At what biaxial strain in the (0001) plane does CuPt (R-3m) have a volume per atom of 14.31 Å³, within 0.02 Å³? This is determined by calculation, using PBE in Quantum ESPRESSO. For this study, calculations are possible at 0, +1, +2 and +3 % and at no other setting.

Starting at 0 %, the value obtained is 13.98 Å³. Because stretching a crystal usually gives it more volume, a value that is too low points towards +2 %. That setting is run next and yields 14.30 Å³. That lies within tolerance, and no further runs are needed.